The task is to identify which of 11 films with (001) faces that contain carbon has a work function of 4.58 eV within 0.05 eV. Candidates are calculated one after another with PBEsol, using GPAW. Earlier calculations provide the mean nearest-neighbour distance of every candidate, as summarised in the table below.

| candidate | crystal structure | film | mean nearest-neighbour distance (Å) |
|---|---|---|---|
| TiC(001) | – | 11 Å, Ti at the surface | 2.11 |
| WC(001) | Cmcm | 4.5 Å | 2.00 |
| Hf2TaC3(001) | Immm | 14.5 Å | 2.22 |
| TaC(001) | rock salt | 4.4 Å | 2.14 |
| WMoC(001) | P2_1/c | 12.1 Å | 2.07 |
| Zn2C(001) | P4_2/mnm | 8.2 Å | 1.95 |
| Zr2Ti3C5(001) | – | 11 Å, Zr at the surface | 2.14 |
| HfC(001) | rock salt | 4.6 Å | 2.20 |
| Ta2VC3(001) | Immm | 9.2 Å | 2.11 |
| LaC2(001) | I4/mmm | 13.1 Å | 1.71 |
| NbC(001) | rock salt | 8.9 Å | 2.13 |

Candidates were chosen with reference to earlier results for films with (001) faces that contain carbon, which show that a larger mean nearest-neighbour distance mostly goes with a smaller work function.

A first calculation is performed for Zr2Ti3C5(001) and yields a work function of 3.63 eV. This result is too low, so a crystal with a smaller mean nearest-neighbour distance is taken next: Zn2C(001), with a mean nearest-neighbour distance of 1.95 Å. It gives 4.61 eV. As this value lies within the tolerance of the target, the search among the crystals was concluded with this candidate.